The question was which of 13 crystals of space group P-43m has a Debye temperature of 379.3 K, within 8.0 K. The Debye temperature had to be calculated with PET-OMAD-S in UPET for one candidate at a time. For all candidates the mean atomic mass was already available, as follows:

```
candidate	mean atomic mass (u)
Cu3AsSe4	72.68
Al3GaP4	34.32
ZnBe3Se4	51.04
Mg3Cd5Si4	62.28
Si4GeSn3	67.64
Cu4ICl3	60.93
Cd4SeS3	78.10
Hg4SeS3	122.19
Cd4Se3S	89.83
Zn4SeS3	54.58
Hf4Ni4GeSn3	114.79
Sc4Ni3PdSb4	79.11
Li4Mg3ZnAs4	38.81
```

For crystals of space group P-43m, earlier results indicate that the Debye temperature is mostly lower where the mean atomic mass is higher. The choice of candidates followed this.

I began with Zn4SeS3, whose Debye temperature came out as 326.4 K. This value is too low. A lower mean atomic mass was called for, so I chose Al3GaP4, at 34.32 u, which gave 477.0 K. A straight line through the last two results puts the target at a mean atomic mass of about 47.46 u. Of the candidates left, ZnBe3Se4 comes nearest, at 51.04 u, and it gave 384.7 K. That result identifies the crystal I was looking for, and no further candidates were examined.